The aim was to find the thickness of a hydrogen-capped film with (110) faces at which the ionisation energy of SiGe (zinc blende) reached 4.44 eV, within 0.02 eV. Each run was a PBEsol calculation in VASP. The calculations could be set up only at the following settings: 3.9, 7.8, 11.8 and 15.7 Å.

The starting point was 7.8 Å, where the value came out as 4.56 eV. The value exceeded the target, and one run alone gave no direction. A run at 15.7 Å followed and gave 4.41 eV. With the target between the values at 7.8 Å and 15.7 Å, the next setting was 11.8 Å, which gave 4.45 eV. This met the target within the tolerance. In all, three runs were made.